In this section I look for the biaxial strain in the (001) plane that brings the mean nearest-neighbour distance of NbMn2Al (Heusler) to 2.6022 Å, within 0.0010 Å, with calculations done in VASP at the PBE level. Only the settings -0.5, 0, +0.5 and +1 % were available for the runs.

At +1 %, the first calculation gives 2.6048 Å.

Physics gives a clear hint here: stretching a crystal usually moves its atoms apart. With the value too high, the next setting to try was +0.5 %, and it produced 2.5999 Å.

Neither +0.5 % nor +1 % meets the tolerance, although the target of 2.6022 Å lies between their results and the two settings are neighbours. The closest result is 2.5999 Å, from +0.5 %. Drawing a straight line between both results gives about +0.73 % for the target.